Using AM05+U in VASP, we search for the biaxial strain in the (0001) plane at which NaCoO2 (R-3m) has a minimum direct gap of 2.47 eV, to within 0.01 eV. Calculations are available only at -2, -1, 0, +1 and +2 %.

Starting at 0 %, we obtain 2.42 eV.

This is below the target, and a single run does not show which way to move, so a second run is made at −2 %. It gives 2.47 eV. This result lies within the tolerance, which ends the search after two runs.